The task here is to find the strain along [100] under uniaxial stress that brings the band gap of CrPb2O5 (C2/m) to 1.64 eV, with a tolerance of 0.01 eV. The answer comes from calculations with PBEsol using the unnamed code. Calculations are available only at the following settings: -0.8, 0, +0.8 and +1.6 %.

Our starting point is 0 %, which gives 1.60 eV.

This lies below the target. To learn which way the value moves, we add a run at +0.8 %, and it gives 1.64 eV. With this, the target of 1.64 eV is met within the tolerance, and the search is complete.